## HfPtS4 (P2/m): finding the right strain along [001] under uniaxial stress for a target volume per atom

What strain along [001] under uniaxial stress puts the volume per atom of HfPtS4 (P2/m) at 19.581 Å³? Within 0.030 Å³ is good enough. We try settings one by one with PBE+D3(BJ) in VASP 6.6.1. Runs are possible at -4.5, -3, -1.5 and 0 %. That's the full list.

Start with 0 %. It comes out at 19.743 Å³. Right now we are too high. Here is the physics: stretching a crystal usually gives it more volume. That points to -3 %. The result is 19.393 Å³. Put a straight line through those two points. The target sits at roughly -1.4 %. We run -1.5 %, the nearest setting, and get 19.575 Å³. Close enough to 19.581 Å³. We can stop.